**Search of crystals of space group Cm that contain sulfur for a set value of bulk modulus**

The aim is to find which of 12 crystals of space group Cm that contain sulfur has a bulk modulus of 74.37 GPa, to within 2.00 GPa. The bulk modulus is calculated with MACE-MPA-0+D3(BJ) in MACE, one candidate at a time.

The table below gives the mean nearest-neighbour distance of each candidate, taken from earlier calculations.

```
candidate	mean nearest-neighbour distance (Å)
Ga8Se7S	2.4325
Al8Se7S	2.4169
W2Mo2SeS7	2.4128
W2MoSeS5	2.4196
W2TeSe2S	2.5101
AlGa2InS6	2.3223
In8Se7S	2.6362
Bi5SbS9	2.7479
Hf2SeS3	2.5512
Ga2In2Te2SeS	2.5549
ZrHfSN2	2.2239
Rb2KNaS6	2.5071
```

For crystals of space group Cm that contain sulfur, previous results indicate that the mean nearest-neighbour distance and the bulk modulus tend to move in opposite directions, a larger mean nearest-neighbour distance mostly accompanying a lower bulk modulus. The next candidate is chosen with this in mind. The first calculation, for W2MoSeS5, yields 70.07 GPa. This is too low, so the next candidate has a smaller mean nearest-neighbour distance: W2Mo2SeS7, with 2.4128 Å. It gives 70.93 GPa. That falls short, so the next candidate is AlGa2InS6, with a smaller mean nearest-neighbour distance of 2.3223 Å. The calculation gives 72.51 GPa. The search therefore ends here, after three runs, with this crystal as the answer.